Calculations with CHGNet 0.3.0 in the chgnet package are used to find the biaxial strain in the (001) plane for which CoSi2 (fluorite) attains a mean nearest-neighbour distance of 2.3193 Å, to within 0.0008 Å. The settings considered here are restricted to -1.2, 0, +1.2 and +2.4 %.

At 0 %, a value of 2.3223 Å is obtained.

It is known that stretching a crystal usually moves its atoms apart. With the current value too high, the calculation was therefore repeated at −1.2 %, which yielded 2.3191 Å.

The target is thus reached within the tolerance, and the search was completed after two runs.

Interpolated between the calculated points, exactly 2.3193 Å would be obtained at approximately −1.12 %.